Controlling the density of TiWO4 (Cmmm) by strain along [100] under uniaxial stress

For TiWO4 (Cmmm), we seek the strain along [100] under uniaxial stress at which the density comes to 7.62 g/cm³ within 0.01 g/cm³, using PET-OMAD-S calculations in UPET. Calculations are available only at -3, -2, -1 and 0 %, so the answer must be chosen from these settings.

The first run, at −3 %, gives 7.76 g/cm³. It is known that stretching a crystal usually lowers its density. The present value is too high, so the search moves to −2 % and obtains 7.71 g/cm³. A linear estimate places the target at about −0.2 %. At 0 %, the nearest available setting, the result is 7.62 g/cm³. This agrees with the target of 7.62 g/cm³ within the tolerance, so the search ends after three runs.